Setting the mean nearest-neighbour distance of MgZnSi2N4 (P2_1) by means of biaxial strain in the (001) plane

This section looks for the biaxial strain in the (001) plane that gives MgZnSi2N4 (P2_1) a mean nearest-neighbour distance of 1.821 Å, within 0.001 Å. All runs use PBEsol in VASP 6.6.1. Calculations are available only at -0.75, 0, +0.75 and +1.5 %.

A first calculation at −0.75 % yields 1.816 Å.

A result that is too low calls for a change of setting. The change is chosen because stretching a crystal usually moves its atoms apart. +0.75 % is taken next. It yields 1.825 Å.

The last two runs define a straight line. It meets the target at about +0.08 %. The next run is at 0 %, the nearest available setting, and gives 1.820 Å.

The tolerance is met. The search took three runs in total.